Which of 13 crystals that contain indium reaches a mean nearest-neighbour distance of 2.577 Å, within 0.030 Å? To answer this, the mean nearest-neighbour distance is calculated with r2SCAN in VASP, one candidate after another. The mean atomic mass of each candidate is already known and is listed in the table below.

```json
[
  {"candidate": "AlGaIn2P4", "structure": "Cm", "mean atomic mass (u)": 56.3},
  {"candidate": "AlGa3In2Sb6", "structure": "P3m1", "mean atomic mass (u)": 99.7},
  {"candidate": "Y2Sc2AlInN6", "structure": "P2/m", "mean atomic mass (u)": 41.1},
  {"candidate": "In3Ag", "structure": "Cmmm", "mean atomic mass (u)": 113.1},
  {"candidate": "AlInSbP", "structure": "Cm", "mean atomic mass (u)": 73.6},
  {"candidate": "Al5Ga3In4As6P6", "structure": "P1", "mean atomic mass (u)": 59.9},
  {"candidate": "Ca2VInO6", "structure": "P4/mmm", "mean atomic mass (u)": 34.2},
  {"candidate": "Al2In4B2Sb3As5", "structure": "Amm2", "mean atomic mass (u)": 79.7},
  {"candidate": "Ga5InSb4As2", "structure": "Cm", "mean atomic mass (u)": 91.7},
  {"candidate": "AlInP2", "structure": "P4/mmm", "mean atomic mass (u)": 50.9},
  {"candidate": "InAuSe2", "structure": "P3m1", "mean atomic mass (u)": 117.4},
  {"candidate": "In3As2N", "structure": "Imm2", "mean atomic mass (u)": 84.7},
  {"candidate": "GaIn3Te3Se", "structure": "Cm", "mean atomic mass (u)": 109.5}
]
```

Among crystals that contain indium, a higher mean atomic mass has mostly gone together with a larger mean nearest-neighbour distance in earlier results, which provides a guide for the search.

Starting with Al5Ga3In4As6P6, the calculation gives a mean nearest-neighbour distance of 2.437 Å. This falls short of the target, and the search therefore turns to a crystal with a higher mean atomic mass, namely AlInSbP (73.6 u). Its result is 2.534 Å. Drawing a straight line through the two most recent results places the target near a mean atomic mass of 79.7 u, so Al2In4B2Sb3As5, the closest of those left at 79.7 u, is calculated next and yields 2.381 Å. The result for Al2In4B2Sb3As5 moved away from the target, contrary to the rule of thumb, which shows that the mean atomic mass is not all that counts. The search nevertheless continues. With the value too low, the next choice is AlGa3In2Sb6, which has a higher mean atomic mass of 99.7 u and gives 2.695 Å. From a straight line through the last two results, the target should correspond to a mean atomic mass of roughly 92.2 u, and the nearest remaining candidate, Ga5InSb4As2 with 91.7 u, gives 2.561 Å. The search therefore ends with this crystal, which matches the target of 2.577 Å after five runs.